### Strain along [100] under uniaxial stress and the band gap of HfPtS4 (P2/m)

The strain along [100] under uniaxial stress required for HfPtS4 (P2/m) to have a band gap of 0.691 eV, within a tolerance of 0.002 eV, is found through a series of PBE+D3(BJ) calculations in VASP. Calculations are available only at the settings -2, -1, 0, +1 and +2 %.

At −1 %, the initial run gives 0.639 eV. This value is too low, and a single run does not show which direction to take, so a second run is made at −2 %. It gives 0.589 eV. A linear estimate from the last two results places the target near 0.0 %. The closest setting available, 0 %, yields 0.678 eV. The last step moved in the right direction but not far enough, so the next run is made at +2 %. It gives 0.697 eV. A straight line through the last two runs reaches the target at about +1.4 %. The nearest available setting is +1 %, which gives 0.691 eV. This is within the tolerance, and the search ends after five runs.